Calculations with rev-vdW-DF2 in CP2K, one candidate at a time, are used to find which of 11 crystals that contain silver has a density of states near the Fermi level of 0.129 states/eV per atom, allowing 0.020 states/eV per atom. All values refer to crystal structures that were relaxed beforehand with r2SCAN. The mean atomic mass of all candidates is already available and is shown below.

```
candidate,mean atomic mass (u)
AgAu2Pt3 (C2),181.2
Ag2Te (Cmce),114.4
LiAg3Pd2H4 (Amm2),54.7
Ag2Mo3 (C2/m),100.7
Al7Ag (Fm-3m),37.1
ZrAg (P4/nmm),99.5
ScAgGe (P-62m),75.2
AgAu3Pd (P3m1),161.0
TaAg2 (P6_422),132.2
AlAg5 (P-62m),94.4
InAg6Sn (Fm-3m),110.1
```

Past results for crystals that contain silver suggest that a higher mean atomic mass mostly comes with a higher density of states near the Fermi level. The search leans on that tendency when picking candidates. First in line is AlAg5, with a calculated density of states near the Fermi level of 0.273 states/eV per atom. The value lies above the target. A lower mean atomic mass is needed, and ScAgGe, with 75.2 u, gives 0.192 states/eV per atom. A straight line through the last two results puts the target at a mean atomic mass of about 60.3 u. Of the crystals left, LiAg3Pd2H4 comes closest with 54.7 u, and it gives 0.129 states/eV per atom. That falls inside the tolerance, so this is the crystal the search set out to find.